At which strain along [0001] under uniaxial stress does the minimum direct gap of ScAlGaInO6 (R3) equal 4.006 eV, within 0.005 eV? SCAN calculations in VASP 6.6.1 are used to answer this. Structural relaxation had been carried out beforehand with LDA. Runs are available at -1.5, -0.75, 0, +0.75 and +1.5 % and at no intermediate or further settings.

A first run at +0.75 % results in 3.957 eV.

The result is too low. A second run at -0.75 % is needed to see the direction of the change and gives 4.003 eV.

Since this is close enough to 4.006 eV, the search is complete.